Which biaxial strain in the (0001) plane gives Ir3RuO8 (R-3) the mean nearest-neighbour distance we want?

I want the mean nearest-neighbour distance of Ir3RuO8 (R-3) to come to 1.982 Å, within 0.002 Å, and I search for the biaxial strain in the (0001) plane that achieves this with PBE calculations in VASP 6.6.1. Runs are available at -2.4, -1.6, -0.8 and 0 % and at no other setting.

The first calculation is at 0 %. It gives 2.006 Å. The current result is too high. I use the fact that stretching a crystal usually moves its atoms apart to choose the side, and run -0.8 %. The result is 1.994 Å. According to a linear estimate from the last two runs, about -1.60 % should hit the target. The nearest available choice is -1.6 %. It yields 1.982 Å. This meets the target of 1.982 Å within the tolerance, and the search stops.